Task: pick out, from 10 crystals of four elements, one with an effective hole mass of 0.8 mₑ (within 0.1 mₑ). The effective hole mass comes from PBE runs in GPAW 26.7.0, one crystal per run. The structures were relaxed beforehand with PBEsol. The table shows the band gap for every candidate, taken from earlier calculations.

```
candidate         band gap (eV)
Si2As3PO14 (P1)            2.79
GeSnSeS (Pmc2_1)           0.66
Na2NbSbO6 (R-3)            2.72
Al3InSbAs3 (Cm)            0.68
TlNiAgF4 (I4mm)            0.78
HfZn2GeO6 (R3)             3.13
AlGa2As2P (P3m1)           1.05
TaCu3As2I2 (Cc)            0.46
Mg4SiSnO8 (P3m1)           3.04
Mg2GeSnN4 (Pc)             1.88
```

Earlier results for crystals of four elements show a pattern. Those with a larger band gap mostly have a larger effective hole mass. This guides our choice.

Our first choice is Mg4SiSnO8. The calculation gives 3.4 mₑ. A smaller band gap should bring the value down. So we try Al3InSbAs3, at 0.68 eV. The result is 0.2 mₑ. A straight line through the last two results puts the target at a band gap of about 1.12 eV. Of the candidates left, AlGa2As2P comes nearest, at 1.05 eV, and it gave 0.2 mₑ. The value falls short. We choose Mg2GeSnN4 next, since its band gap, 1.88 eV, is larger. It gives 0.5 mₑ. The last two results, joined by a straight line, point to a band gap of roughly 2.71 eV. Next: Na2NbSbO6 (2.72 eV), result 2.6 mₑ. Consider where the search has led. The rule we followed, together with the results, puts the band gap of the wanted crystal between 1.88 eV and 2.72 eV. We have no untried candidate in that range, so the search stops. Of all the results, that of Mg2GeSnN4 came nearest, at 0.5 mₑ.